### Worked exercise: searching crystals of four elements for a given band gap

The task is to find, among 8 crystals of four elements, one whose band gap is 1.037 eV to within 0.040 eV. Each candidate is calculated in turn with HSE06+D3(BJ) in VASP. The atomic positions and cell shapes come from an earlier relaxation with rev-vdW-DF2. We already know the mean atomic mass of all candidates:

```
candidate         mean atomic mass (u)
SiSbTe2S (P1)                     87.4
Bi2TeSeS (C2/m)                  131.3
Si2Sb2TeS5 (P1)                   58.8
GaBiTeSe2 (Cm)                   112.8
Sb2TeSeS (C2/m)                   96.4
P2TeSeS (C2/m)                    60.1
Si2Sb2Te3S3 (P1)                  77.9
GaInTeSe2 (Cm)                    94.0
```

Earlier calculations on crystals of four elements show that the band gap mostly decreases as the mean atomic mass increases. This rule, which we apply only to crystals of four elements, guides the choice.

The first candidate is GaInTeSe2, and its band gap comes out as 0.000 eV. Since the value is too low, we look for a lower mean atomic mass. Si2Sb2TeS5, at 58.8 u, gives 1.365 eV. A straight line through the last two results puts the target at a mean atomic mass of about 67.3 u. Of the remaining crystals, P2TeSeS comes nearest (60.1 u), and it gives 0.998 eV. That matches the target of 1.037 eV, and the search is complete.